### Picking one of the single layers by its in-plane Young's modulus

We look for an in-plane Young's modulus of 66.14 N/m, within 8.00 N/m, among 14 single layers. Each candidate is calculated in turn with PET-OMAD-S in UPET. From previous calculations, the mean nearest-neighbour distances of the candidates are:

| candidate | mean nearest-neighbour distance (Å) |
|---|---|
| BAs | 1.9462 |
| Sc2GeTe2Se2 | 2.7092 |
| PbClF | 2.6807 |
| GeSb2Te4 | 2.9506 |
| HfO2 | 2.0888 |
| Cu2SO4 | 1.5898 |
| BP | 1.8474 |
| Bi2TeSe2 | 2.9588 |
| Mo2SeS3 | 2.4083 |
| WO2 | 2.0347 |
| WMoSe4 | 2.5174 |
| GaInTeSe | 2.6212 |
| BN | 1.4454 |
| GaHgSeS | 2.4841 |

For single layers, earlier results suggest that mean nearest-neighbour distance and in-plane Young's modulus move in opposite directions: a larger mean nearest-neighbour distance usually means a lower in-plane Young's modulus. This is how the candidates are chosen. First calculated: Mo2SeS3, giving 113.74 N/m. Since the value lies above the target, we take Sc2GeTe2Se2, whose mean nearest-neighbour distance is larger at 2.7092 Å. Its result is 94.25 N/m. That is above the target, so the next candidate has a larger mean nearest-neighbour distance: GeSb2Te4, at 2.9506 Å. It gives 55.40 N/m. No crystal was found. Over three runs, the results narrowed the expected mean nearest-neighbour distance to the range from 2.7092 Å to 2.9506 Å, and the rule used for the search points to the same range. None of the remaining candidates has a mean nearest-neighbour distance there. GeSb2Te4 came closest, with 55.40 N/m.